Using SIESTA 5.4.2 with PBE, we search for the thickness of a film with (110) faces at which PbTe (rock salt) reaches an electron affinity of 3.87 eV, within 0.02 eV. Calculations are available only at the following settings: 4.6, 9.3, 13.9 and 18.6 Å.

At 9.3 Å, the first calculation gives 3.73 eV. The value is too low. Since one run cannot tell us in which direction to move, we try a second setting, 4.6 Å, and obtain 3.49 eV. The last step went the wrong way, so the next run is at 18.6 Å, on the other side. It gives 3.87 eV. With this, the target of 3.87 eV is met within the tolerance, and the search is complete.